For ZrHf3O8 (R-3m), the pressure giving a density of 10.14 g/cm³, within 0.03 g/cm³, was sought. The runs used MACE-MPA-0+D3(BJ) in MACE. Runs were available for 0, 5, 10 and 15 GPa, and only for these.

At 5 GPa, the starting point, the result was 9.80 g/cm³. The result up to this point was too low, and pressure raises the density. The search accordingly moved to 10 GPa, where the value was 9.97 g/cm³. Taking a straight line through the previous two runs, the target lay at about 15.0 GPa. 15 GPa was the nearest setting available and gave 10.13 g/cm³. This lay close enough to 10.14 g/cm³, and the search was ended after three runs.